A target mean nearest-neighbour distance of 2.4408 Å for HgTe (zinc blende), within 0.0200 Å, is approached by varying the share of Hg replaced by Be, with each run computed using PBEsol in VASP. No settings other than 0, 25, 75 and 100 % were available for the calculations.

The search is started at 25 %, where 2.5980 Å is obtained.

This exceeds the target, and with only one run available the direction of change is unknown. A run at 100 % gives 2.4303 Å. The result falls within the tolerance, and the search was terminated at this point.